**Setting the biaxial strain in the (100) plane to reach a wanted mean nearest-neighbour distance for V2Zn3O8 (Cmce)**

Here is a search problem. For V2Zn3O8 (Cmce), at which biaxial strain in the (100) plane does the mean nearest-neighbour distance come to 1.8209 Å within 0.0006 Å? The runs use SevenNet-0+D3(BJ) in SevenNet. Only the settings 0, +0.8, +1.6 and +2.4 % are open to us, so we work with these.

We start at 0 %. The result is 1.8170 Å.

The current value is too low, and stretching a crystal usually moves its atoms apart. Both together point to +1.6 % as the next setting. Running it gives 1.8244 Å.

From the last two results, a straight line suggests about +0.84 %. So we try +0.8 %, the nearest available setting. The result is 1.8206 Å.

This is within the tolerance, so the search ends here.